The question was which of these 12 crystals that contain oxygen has an elastic constant C13 of 100 GPa, give or take 3 GPa. I ran the candidates one by one with MACE-MPA-0+D3(BJ) in MACE.

Here is the formation energy of each candidate from earlier calculations.

\begin{tabular}{lrr}
\hline
candidate & structure & formation energy (eV/atom) \\
\hline
Li2TaNbO6 & R-3 & -2.7840 \\
NaLaAu4O8 & I-4 & -1.1227 \\
AlGaAg2O4 & R-3m & -1.7711 \\
Hf2TiNbO8 & I-42m & -3.3153 \\
LaScAl2O6 & P-3m1 & -3.3311 \\
BaLaGaO4 & I4mm & -2.8862 \\
ZnSn7O8 & I4mm & -1.4649 \\
LaYScAlO6 & R3 & -3.6384 \\
Sc4Al2GaInO12 & R3 & -3.1389 \\
SrZrO3 & P4/mbm & -3.4739 \\
ZrO2 & P4\_2/nmc & -3.5577 \\
Li2MgO2 & P-3m1 & -2.3882 \\
\hline
\end{tabular}

Earlier results for crystals that contain oxygen show that those with a higher formation energy mostly have a lower elastic constant C13. I used that to pick the next candidate. First up was Hf2TiNbO8. The result was 122 GPa. That is too high, so I picked a crystal with a higher formation energy: Li2TaNbO6, at -2.7840 eV/atom. It gave 99 GPa. That matches 100 GPa within the tolerance. This is the one. It took two runs.